We searched among 11 crystals that contain oxygen for one with a band gap of 0.84 eV, within 0.10 eV, calculating the band gap of one candidate at a time with PBE in GPAW. Before the search, we gathered the formation energy of each candidate from earlier calculations:

| candidate | formation energy (eV/atom) |
|---|---|
| CaTiRu2O6 (R32) | -1.691 |
| Ca2NbAlO6 (P4/mmm) | -2.907 |
| ScAlO3 (R3m) | -2.930 |
| IrO2 (rutile) | -0.800 |
| Si3GeO8 (Pmmm) | -2.269 |
| YSc3In4O12 (R3) | -2.506 |
| SrZrO3 (Amm2) | -3.264 |
| AlInAg2O4 (P-1) | -1.442 |
| SiPbO4 (I4_1md) | -1.492 |
| Ce2AlRuO6 (I4/m) | -2.597 |
| MgCdWMoO8 (P2) | -2.055 |

Among crystals that contain oxygen, earlier results showed that the band gap was mostly smaller where the formation energy was higher. The search followed this trend. The search started with ScAlO3. Its band gap was 2.79 eV. Being too high, the result led to the choice of MgCdWMoO8, a crystal with a higher formation energy of -2.055 eV/atom, which yielded 2.61 eV. Since the last result was too high, a candidate with a higher formation energy was taken. For IrO2 (-0.800 eV/atom), 0.00 eV was obtained. Drawing a straight line through the last two results, we estimated that the target lay at a formation energy of about -1.204 eV/atom. The closest remaining candidate was AlInAg2O4 (-1.442 eV/atom), which gave 0.79 eV. With the value inside the tolerance around the target of 0.84 eV, this crystal was the answer, found after four runs.